The density of crystals of two elements and a search for a set value

We look for a crystal among 16 crystals of two elements with a density of 5.817 g/cm³. A result within 0.400 g/cm³ counts. Each candidate is calculated on its own with MACE-MPA-0 in MACE. We already know the mean atomic mass for all candidates. The table shows these values.

| candidate | structure | mean atomic mass (u) |
|---|---|---|
| Nb3W5 | Im-3m | 149.7 |
| NiPt2 | fluorite | 149.6 |
| CeSn3 | Cu3Au type | 124.1 |
| Si5Sn3 | Amm2 | 62.1 |
| Mn2Ga | I4/mmm | 59.9 |
| VSi | Cmmm | 39.5 |
| Ta5Nb | P-3m1 | 166.3 |
| Hf8O13 | R-3 | 77.9 |
| HgTe | rock salt | 164.1 |
| TaGe2 | P6_222 | 108.7 |
| Ru3Ge | P6_3/mmc | 94.0 |
| ZrTe | rock salt | 109.4 |
| SiGe | C2/c | 50.4 |
| VAg3 | Cu3Au type | 93.6 |
| DyAl2 | cubic Laves | 72.2 |
| Ga2Te5 | I4/m | 111.1 |

The choice was guided by earlier results for crystals of two elements. In that group, those with a higher mean atomic mass mostly have a higher density.

The first candidate is Ru3Ge. Its density comes out as 11.100 g/cm³. This is too high. So we pick a crystal with a lower mean atomic mass: VSi, with 39.5 u. It gives 5.047 g/cm³. The last two results give a linear estimate of about 46.4 u for the mean atomic mass. Among those left, SiGe is nearest, at 50.4 u. It gives 3.848 g/cm³. The result for SiGe moved away from the target. This goes against the rule of thumb. So mean atomic mass is not all that counts. We continue the search. Since the result is too low, we look for a higher mean atomic mass. DyAl2 has 72.2 u. Its result is 5.885 g/cm³. This result is within the tolerance, so the search is over. This is the crystal we wanted.